At what biaxial strain in its plane does the band gap of GeSnI4 (single layer) reach 2.568 eV, within 0.006 eV? Calculations with HSE06+D3(BJ) in VASP were used to find out. Be aware that the structures were not relaxed with the same method. The relaxation was done earlier with PBE. Bear in mind that we can only look at -1.5, -0.75, 0, +0.75 and +1.5 %, since those are the settings for which runs can be done here.

At 0 %, the starting point, the result is 2.521 eV. This falls short of the target, but a single run cannot tell which way to go. A second run at +1.5 % gives 2.471 eV. A straight line through the last two runs reaches the target at about -1.41 %. The nearest available setting is -1.5 %, which gives 2.583 eV. A straight-line estimate through the last two runs lands at about -1.10 %. Since -0.75 % is the nearest available setting, that was run next, giving 2.551 eV. Here the available settings are simply too coarse. The target of 2.568 eV falls between neighbouring settings -1.5 % and -0.75 %, and neither result is within the tolerance. Interpolating in a straight line gives about -1.15 %. The closest actual result is 2.583 eV, for -1.5 %.

The following table gathers the runs described above, listed in the sequence in which they were made.

| strain (%) | band gap (eV) |
|---|---|
| 0 | 2.521 |
| 1.5 | 2.471 |
| -1.5 | 2.583 |
| -0.75 | 2.551 |